## Looking through crystals of space group I4/mmm that contain copper for the mean nearest-neighbour distance we are after

We have 12 crystals of space group I4/mmm that contain copper. We want one with a mean nearest-neighbour distance of 2.814 Å, give or take 0.010 Å. Each candidate is calculated separately with PBEsol in GPAW.

We do know the mean atomic mass of every candidate. The table lists it:

```
candidate  mean atomic mass (u)
Hf2Cu                       140
TlCu2S2                      79
La2CuS4                      67
NiCuSn                       80
Al3Cu                        36
TlCu2Se2                     98
CaCu2Ge2                     62
TlCu2Te2                    117
Cu                           64
In3Cu                       102
CuRuW2                      133
CuGe2                        70
```

Among crystals of space group I4/mmm that contain copper, earlier results link the two properties. A higher mean atomic mass mostly comes with a larger mean nearest-neighbour distance. That guides the next choice. The first candidate is CuRuW2. Its mean nearest-neighbour distance comes out at 2.681 Å. The value is below the target. Next comes a crystal with a higher mean atomic mass: Hf2Cu, at 140 u. Its result is 2.811 Å. This is close enough to 2.814 Å. So this crystal is the one we wanted.